## Selecting among crystals of space group I-4 that contain oxygen by their elastic constant C11

The question addressed here is which of 14 crystals of space group I-4 that contain oxygen reaches an elastic constant C11 of 379.9 GPa, allowing a deviation of 3.0 GPa. Candidates were calculated singly with PET-OMat-S in UPET. The following table lists the volume per atom of each candidate, taken from earlier calculations.

| candidate | volume per atom (Å³) |
|---|---|
| LiCdAsO4 | 15.06 |
| BeSO4 | 12.31 |
| LiMnAsO4 | 14.24 |
| Li4VO4 | 12.83 |
| HfSiSn2O8 | 10.86 |
| VPO4 | 17.99 |
| BaCaWMoO8 | 15.56 |
| Ca2WMoO8 | 13.51 |
| Hf2VAlO8 | 10.46 |
| LiPbBO4 | 12.17 |
| BaCaMo2O8 | 15.47 |
| LiSnBO4 | 11.52 |
| LiNiAsO4 | 13.29 |
| LiFeAsO4 | 13.86 |

In earlier results for crystals of space group I-4 that contain oxygen, crystals with a larger volume per atom have mostly shown a lower elastic constant C11. This observation is used to choose among the candidates.

1. Starting with LiFeAsO4, the result is 72.4 GPa.
2. As the result falls short of the target, the search moves to a smaller volume per atom. The next candidate, Hf2VAlO8 (10.46 Å³), yields 379.9 GPa.

The result falls within the tolerance, so this crystal is the one that was looked for, and the search ends after two runs.